Screening crystals of space group F-43m for a target maximum zone-centre phonon frequency without LO shift

Target: a maximum zone-centre phonon frequency without LO shift of 397 cm⁻¹, within 9 cm⁻¹, among 8 crystals of space group F-43m. Candidates are calculated one at a time with PET-OMat-S in UPET 0.3.1.

Mean nearest-neighbour distance from earlier calculations, by candidate:

| candidate | mean nearest-neighbour distance (Å) |
|---|---|
| LiGaCuAu | 2.659 |
| MnNiRhPb | 2.730 |
| BeMoO4 | 1.650 |
| ZrHfAlPd | 2.894 |
| ErScGaAu | 3.023 |
| NiCuRuMo | 2.580 |
| Co4WMo | 2.468 |
| LiAgAuSn | 2.885 |

Guide for the choice: in earlier results on crystals of space group F-43m, those with a larger mean nearest-neighbour distance mostly had a lower maximum zone-centre phonon frequency without LO shift.

Starting with ZrHfAlPd, the calculation gives 237 cm⁻¹.

That is too low. Next comes a crystal with a smaller mean nearest-neighbour distance: LiGaCuAu, at 2.659 Å. It gives 368 cm⁻¹.

Linear estimate: target at mean nearest-neighbour distance ≈ 2.607 Å. The closest remaining candidate, NiCuRuMo at 2.580 Å, gives 213 cm⁻¹.

Against the rule of thumb, NiCuRuMo lies further from the target. So mean nearest-neighbour distance does not decide alone. The search goes on. To raise the value, the next candidate is Co4WMo, with a smaller mean nearest-neighbour distance, namely 2.468 Å. Its result is 394 cm⁻¹.

This is the crystal that was sought. The search ends.